Task: find the biaxial strain in the (001) plane that gives Na2Mg2CS (P4mm) a band gap of 0.642 eV, within 0.010 eV. The answer comes from PW91 calculations done in GPAW 26.7.0. The crystal structures were relaxed beforehand with PBEsol. A run can be set up at -1.5, -0.75, 0, +0.75 and +1.5 %, but not at any other setting.

The search starts at 0 %. The result is 0.702 eV. That is too high. One run does not show which way to go, so a second run is made at +0.75 %. It gives 0.648 eV. This is within the tolerance. The search is complete.